# Finding the right biaxial strain in the (0001) plane for a chosen volume per atom in LaNi5 (P6/mmm)

The question here is which biaxial strain in the (0001) plane brings the volume per atom of LaNi5 (P6/mmm) to 13.52 Å³, within 0.02 Å³. We answer it with PBEsol calculations in Quantum ESPRESSO. Results can be obtained for -1, -0.5, 0, +0.5 and +1 % and nothing in between.

To begin with, a run at 0 % gives 13.68 Å³. The value so far is too high. Since stretching a crystal usually gives it more volume, the next setting to try is -0.5 %, which gives 13.59 Å³. Drawing a straight line through the last two results puts the target near -0.89 %. We take -1 %, the closest setting on offer, and get 13.51 Å³. This is close enough to the target of 13.52 Å³, and the search stops.